**Tuning the density of KI (rock salt) through the pressure**

At which pressure does the density of KI (rock salt) reach 3.474 g/cm³, within 0.030 g/cm³? Calculations with MS2 in GPAW 26.7.0 should answer this. The choice is limited to 0, 1, 2, 3 and 4 GPa. Settings in between can't be run.

The search begins at 0 GPa, with a result of 3.100 g/cm³.
So far the result is too low. We know that pressure raises the density. That points to 2 GPa, which gives 3.494 g/cm³.
That is within the tolerance, so the search stops here.